Using CHGNet 0.3.0 in the chgnet package, we look for the biaxial strain in the (110) plane at which NaNbO3 (P4/mbm) has a volume per atom of 12.26 Å³, give or take 0.03 Å³. Calculations are available only at the following settings: -1, 0, +1 and +2 %.

The first run, at 0 %, gives 12.50 Å³.

The current value is too high. Since stretching a crystal usually gives it more volume, the next setting has to lie on the side that corrects this, which is -1 %. It gives 12.28 Å³.

That is close enough: 12.28 Å³ at -1 %. The search is finished after two runs.